Among 13 films that contain nitrogen, one with an electron affinity of 4.83 eV (tolerance 0.10 eV) is sought. Candidates are calculated one after the other with r2SCAN+D3(BJ) in VASP 6.6.1. The crystal structures used here had been relaxed beforehand with PBEsol. The following table lists the band gap of each candidate, taken from earlier calculations.

| candidate | crystal structure | film | band gap (eV) |
|---|---|---|---|
| CaGeN2(110) | I-42d | 7.7 Å | 2.4 |
| NaSnN(11-20) | P6_3mc | 6.6 Å | 0.9 |
| Ga3AsPN(010) | Cm | 5.5 Å | 1.0 |
| Ca2HN(10-10) | P-3m1 | 15.0 Å | 0.7 |
| Si3N4(0001) | P6_3/m | 7.3 Å | 2.3 |
| InN(110) | zinc blende | 10.6 Å | 0.6 |
| MgSnN2(11-20) | R3m | 3.4 Å | 1.5 |
| NaN3(100) | C2/m | 17.7 Å | 4.5 |
| AlN(10-10) | wurtzite | 10.8 Å | 3.1 |
| CdCN2(110) | I-42d | 3.4 Å | 2.9 |
| AlGaAsN(11-20) | R3m | 7.1 Å | 0.7 |
| Si2GeN4(010) | P2_1/m | 7.4 Å | 1.3 |
| In3As2N(11-20) | P3m1 | 6.0 Å | 0.6 |

Among films that contain nitrogen, a larger band gap has mostly gone together with a smaller electron affinity in earlier results. The search uses this as a guide. For NaN3(100), the first crystal calculated, the result is 1.24 eV. The result lies below the target. We therefore move to a smaller band gap and calculate Ga3AsPN(010) (1.0 eV), which yields 4.53 eV. This is too low, so a crystal with a smaller band gap is next: Ca2HN(10-10), whose band gap is 0.7 eV. It gives 1.26 eV. The step to Ca2HN(10-10) increased the distance to the target. Clearly the band gap does not account for everything, so we continue. Since the value is too low, the next candidate is InN(110), with a smaller band gap of 0.6 eV. Its result is 4.78 eV. The search is complete after four runs, with this crystal as the result.